To find the strain along [001] under uniaxial stress that brings the mean nearest-neighbour distance of MgZnO2 (Cm) to 1.990 Å within 0.001 Å, a series of PBE calculations was run in the unnamed code. Calculations are, however, available only at 0, +1.5, +3 and +4.5 %, so the answer must be drawn from these settings alone.

The first run, at +1.5 %, gives 1.992 Å.

Because stretching a crystal usually moves its atoms apart, a value that is too high indicates which side of the range to explore. The next run, at 0 %, yields 1.990 Å.

This falls within the tolerance, and the search concludes after two runs.